The question is at which pressure the band gap of SrF2 (fluorite) reaches 6.95 eV, within 0.01 eV. Calculations with PBEsol in the unnamed code are used to answer it. Only the settings -2, -1, 0, 0.3, 0.7, 1.5, 3, 5, 7.5 and 10 GPa were available for the calculations.

The initial run at -2 GPa returned 6.75 eV. Because the first run was made at the extreme setting and its result was too low, the search can proceed in one direction only. The run at 1.5 GPa followed and gave 7.01 eV. A linear estimate from the last two results places the target near 0.69 GPa. The run at 0.7 GPa, the closest setting available, gave 6.95 eV. The result agrees with the target of 6.95 eV within the tolerance, so no further runs are needed. The search took three runs.